# Finding the thickness of a film with (001) faces at which FeCo (Imma) reaches a given surface energy

The task is to find the thickness of a film with (001) faces at which FeCo (Imma) has a surface energy of 2.512 J/m², within 0.005 J/m², using PBEsol in VASP. Calculations are available only at the following settings: 4, 7.9, 11.9 and 15.9 Å.

A first run is made at 15.9 Å. It gives 2.613 J/m². Because the first setting lay at the limit of the range and the value came out too high, only one side is left to search. The run at 11.9 Å gives 2.603 J/m².

Still short of the target, the next run goes further, to 7.9 Å, and yields 2.596 J/m². The last step went the right way but not far enough, so the next run is at 4 Å. It gives 2.513 J/m². The result meets the target of 2.512 J/m² within the tolerance, so no further run is needed. The search took four runs.